# Sc3Al3Ga5BN12 (P31m): setting the volume per atom by varying the share of Ga replaced by In

A volume per atom of 12.6 Å³, within 0.1 Å³, is targeted for Sc3Al3Ga5BN12 (P31m) by varying the share of Ga replaced by In. All runs were made in UPET with PET-OMat-S. Runs can only be performed at the following settings: 0, 40, 60, 80 and 100 %.

At 80 %, a value of 12.9 Å³ is obtained. As the result is too high and the direction is not yet clear from one point, 40 % was tried as well. This gives 12.2 Å³.

A straight line through the last two runs reaches the target at about 63 %. The nearest available setting is 60 %, which gives 12.6 Å³. This falls within the tolerance, so the search is complete after three runs.